We determine the strain along [110] under uniaxial stress at which the uniaxial stress of Ge3N4 (I-43d) reaches −5.993 GPa, within 0.600 GPa, using MACE-MPA-0 calculations in MACE 0.3.16. Calculations are available only at -2.4, -1.2, +1.2 and +2.4 %.

Starting at −1.2 %, we obtain −2.825 GPa.

It is known that more stretching needs more tensile stress. As the result was too high, the search moved to −2.4 % and obtained −5.587 GPa. The result meets the target of −5.993 GPa within the tolerance, ending the search after two runs.